**Determination of the pressure at which TiCoAs (half-Heusler) attains a target density**

For TiCoAs (half-Heusler), the pressure giving a density of 7.251 g/cm³, with a tolerance of 0.020 g/cm³, was searched for. The calculations were carried out at the PET-OMat-S level using UPET. Runs are available at 0, 2.5, 5 and 10 GPa only.

The first run, at 2.5 GPa, gave 6.950 g/cm³. So far the result is too low. It is known that pressure raises the density. Accordingly, 5 GPa is chosen as the next setting, and 7.049 g/cm³ is obtained. A linear estimate from the two most recent runs gives about 10.1 GPa. Since 10 GPa is the nearest available setting, it was used. The result was 7.239 g/cm³. The tolerance is met, and the search is concluded with three runs in total.